For WSi2 (I4/mmm), which biaxial strain in the (110) plane gives a mean nearest-neighbour distance of 2.5940 Å within 0.0010 Å? Calculations with HSE06 in the unnamed code answer this. The run grid is fixed at -0.5, 0, +0.5 and +1 %. Points between these settings cannot be run.

The first run is at 0 %. It gives 2.5810 Å. Current result: too low. From physics, stretching a crystal usually moves its atoms apart. So the search moves to +1 %. Result: 2.5939 Å. This is within the tolerance. The search ends after two runs.